## In search of the right biaxial strain in the (001) plane: the minimum direct gap of PbTiO3 (P4mm)

The aim here is to find the biaxial strain in the (001) plane at which PbTiO3 (P4mm) attains a minimum direct gap of 1.679 eV, to within 0.010 eV. The answer comes from calculations with PBEsol, run in SIESTA. Calculations are available only at the following settings: 0, +0.8, +1.6 and +2.4 %.

At +2.4 %, the starting point, the calculation returns 1.606 eV. With the extreme setting of the first run giving too low a result, every remaining candidate lay on a single side of it. Of these, +1.6 % was tried next, and the calculation returned 1.672 eV. With this result inside the tolerance, the search is complete after two runs.